SIESTA 5.4.2 calculations with WC guide the search. The target is an effective electron mass of 0.356 mₑ for NaLiS2 (P6_3/mmc), within 0.004 mₑ. We vary the biaxial strain in the (0001) plane. We can run the calculation only at -3, -1.5, 0, +1.5 and +3 %.

Run one uses +3 % and yields 0.427 mₑ. The first run used a setting at one end of the range and gave a value that is too high. Only settings on one side remain. The next run therefore uses 0 %, which gives 0.382 mₑ.

The linear estimate from the last two runs is about −1.7 %. The nearest setting we can use is −1.5 %. The result is 0.357 mₑ. We are within the tolerance now, and the search stops after three runs.